# Pressure as a control on the change in volume per atom of PtIr (C2/m)

The task is to find the pressure at which PtIr (C2/m) has a change in volume per atom of -2.14 %, to within 0.10 %. The calculations use CHGNet 0.3.0 in the chgnet package. Only the settings 2, 4, 6 and 8 GPa are available for runs.

The first run, at 8 GPa, gives -2.70 %. The first result, taken at an end of the range, was too low. This leaves only one direction open. Running with 4 GPa gives -1.47 %. Fitting a straight line to the last two results puts the target near 6.2 GPa. The run at 6 GPa, the nearest setting, gives -2.09 %. The deviation from the target of -2.14 % is within the tolerance, so no further runs are needed.